Exercise: which of 10 crystals of space group P6/mmm has a volume per atom of 18.6 Å³, within 0.4 Å³? The volume per atom is calculated with MACE-MPA-0 in MACE, one candidate at a time. The mean atomic mass of each candidate is already known:

```
candidate   mean atomic mass (u)
LaRu3B2                       77
YB2                           37
MgGa6Fe6                      60
Cs2Mg3SeN2                    56
FeCoSn2                       88
TiCu2                         58
LaZn2                         90
BaZrIr6Si4                   125
CoSi2                         38
KZn9Co2                       62
```

Guide: in earlier results for crystals of space group P6/mmm, the volume per atom is mostly larger where the mean atomic mass is higher.

The search begins with TiCu2, giving 13.6 Å³. Since the value is too low, FeCoSn2 follows, its mean atomic mass being higher at 88 u. It yields 17.4 Å³. Linear estimate from the last two results: a mean atomic mass of about 97 u. The closest remaining candidate is LaZn2, at 90 u. It gives 23.2 Å³. The results so far and the rule guiding the search place the mean atomic mass of the wanted crystal between 88 u and 90 u. No untried candidate lies in this range, so the search ends without a match. The closest result was that of FeCoSn2, at 17.4 Å³.